For C (P6_3/mmc), we seek the biaxial strain in the (0001) plane at which the density comes to 2.35 g/cm³ within 0.01 g/cm³, using LDA calculations in ABINIT. Calculations are available only at -1, 0, +1 and +2 %, so the answer must be chosen from these settings.

A first calculation at +2 % yields 2.21 g/cm³. It is known that stretching a crystal usually lowers its density. The present value is too low, so the search moves to 0 % and obtains 2.30 g/cm³. A straight line through the last two runs reaches the target near -1.1 %. The nearest available setting, -1 %, gives 2.35 g/cm³. The target of 2.35 g/cm³ is thereby reached within the tolerance, after three runs in total.